### Adjusting pressure to reach a chosen mean nearest-neighbour distance in NiCu3 (Cmmm)

Target: a mean nearest-neighbour distance of 2.3965 Å for NiCu3 (Cmmm), within 0.0010 Å. To get there, the pressure is changed and each run is calculated in SIESTA with AM05. The available settings are 0, 1.5, 3, 4.5 and 6 GPa, and no others can be run.

Starting at 0 GPa, the calculation gives 2.4162 Å. Current value too high. As pressure usually brings the atoms closer together, 1.5 GPa is the setting to try now. It gives 2.4110 Å. The last two runs, joined by a straight line, put the target near 5.7 GPa. Next is 6 GPa, the nearest available, with 2.3963 Å. Close enough to 2.3965 Å. Stopped after three runs.